Target: band gap of WS2 (R3m) equal to 1.50 eV within 0.03 eV, varying number of layers. Method r2SCAN+D3(BJ)-ATM, code unnamed. There are no runs outside 1, 2, 3 and 4 layers, so intermediate settings cannot be checked.

At 1 layer the result is 1.96 eV. Result of the first run is too high, and it was taken at the outermost setting. The search therefore continues on the only side left, with 3 layers, giving 1.34 eV. With the target between the values at 1 layer and 3 layers, a run at 2 layers gives 1.50 eV. That is within the tolerance of the target, so the search stops here after three runs.